For CdGeAs2 (I-42d), the density depends on the strain along [110] under uniaxial stress. We look for the setting that gives 5.456 g/cm³, within 0.007 g/cm³, using SCAN in VASP 6.6.1. Only a fixed set of settings can be run: -3, -1.5, 0, +1.5 and +3 %.

The first run, at 0 %, gives 5.520 g/cm³. Here the result is too high. Since stretching a crystal usually lowers its density, we can tell where to look rather than guess. The next run uses +3 %, and it yields 5.455 g/cm³. This meets the target of 5.456 g/cm³ within the tolerance. The search took two runs.